At which pressure does the density of SiGe8C7 (P3m1) come to 5.727 g/cm³, within 0.007 g/cm³? To answer this, LDA calculations are run in CP2K 2026.2 at several settings. The set of settings for which runs can be carried out is fixed to 0, 0.5, 1, 1.5 and 2 GPa.

The search starts at 0 GPa, where the result is 5.592 g/cm³.

The next setting follows from the fact that pressure raises the density. Since the value so far is too low, the run is made at 1 GPa, and the result is 5.662 g/cm³.

A straight line through the last two runs reaches the target at about 1.93 GPa. The nearest available setting is 2 GPa, which gives 5.724 g/cm³.

The search is complete after three runs, because this value is within the tolerance.